# Searching crystals of space group I-4m2 for a chosen formation energy

We search 15 crystals of space group I-4m2 for a formation energy of -1.65 eV/atom, within 0.10 eV/atom, calculating one candidate at a time with r2SCAN in VASP 6.6.1.

Earlier calculations give the mean nearest-neighbour distance of each candidate:

```
candidate    mean nearest-neighbour distance (Å)
In3P2N                                     2.388
AgSbTeSe                                   2.859
TiSiO4                                     1.795
Sc2AgAsSe2                                 2.602
Si5Sn                                      2.408
ZrHfO4                                     2.062
ScAl2N3                                    1.942
GaB2SbAs2                                  2.222
CsNaPdI2Br4                                2.836
SiSn                                       2.767
InSnO4                                     2.062
TaMoN                                      2.139
Cd5Te4Se                                   2.791
Zn3TeS2                                    2.406
Mg3Se2S                                    2.515
```

Earlier results for crystals of space group I-4m2 show that those with a larger mean nearest-neighbour distance mostly have a higher formation energy. We use this to guide the choice. First we calculate Zn3TeS2, which gives a formation energy of -0.79 eV/atom. We need a lower value, so we choose TaMoN, with a smaller mean nearest-neighbour distance of 2.139 Å. Its result is -0.74 eV/atom. Contrary to the rule of thumb, TaMoN takes us further from the target. Clearly, the mean nearest-neighbour distance is not all that counts. Since the value lies above the target, we move to a smaller mean nearest-neighbour distance and take ScAl2N3, at 1.942 Å. It yields -1.65 eV/atom. With this crystal the search is complete after three runs, since it is the one we are looking for.